Calculations with LDA in FLEUR MaX-R8.1 are made, candidate by candidate, to find which of 10 crystals that contain gallium reaches a band gap of 2.757 eV within 0.100 eV. The calculations were performed on structures relaxed in advance with r2SCAN. For every candidate, the mean atomic mass is available in advance, as listed here.

| candidate | structure | mean atomic mass (u) |
|---|---|---|
| ScGa2InO6 | R3 | 39.5 |
| Hf3Ga2 | P4/mbm | 135.0 |
| AlGaSbP | P3m1 | 62.4 |
| GaIn2P3 | Imm2 | 65.4 |
| GaInSbP | P3m1 | 84.3 |
| GaAlN2 | P-4m2 | 31.2 |
| GaAs | wurtzite | 72.3 |
| GaNi5As | P4/mmm | 62.6 |
| GaIn3Cd2O8 | R-3m | 54.8 |
| Ga2CuSbS2 | I-4m2 | 64.8 |

The choice is guided by earlier results for crystals that contain gallium, in which a higher mean atomic mass mostly came with a smaller band gap.

1. The search starts with GaIn2P3, which gives 0.605 eV.
2. A lower mean atomic mass is sought because the last value is too low. The candidate ScGa2InO6 (39.5 u) is taken and gives 2.733 eV.

This crystal is therefore the one sought, and the search ends after two runs.